Adjusting biaxial strain in the (0001) plane to reach a chosen density in SiC (P6_3mc)

Question: at which biaxial strain in the (0001) plane does the density of SiC (P6_3mc) reach 3.22 g/cm³, within 0.01 g/cm³? Calculations with PET-OMAD-S in UPET are used to find out. Calculations are limited to 0, +1.2, +2.4 and +3.6 %.

At +2.4 % the result is 3.08 g/cm³. Stretching a crystal usually lowers its density. With the value too low, that points to +1.2 % as the next setting. Result: 3.15 g/cm³. On a linear estimate the target lies at about 0.0 %. The closest setting that can be run is 0 %: 3.22 g/cm³. This meets the target of 3.22 g/cm³. Search ends.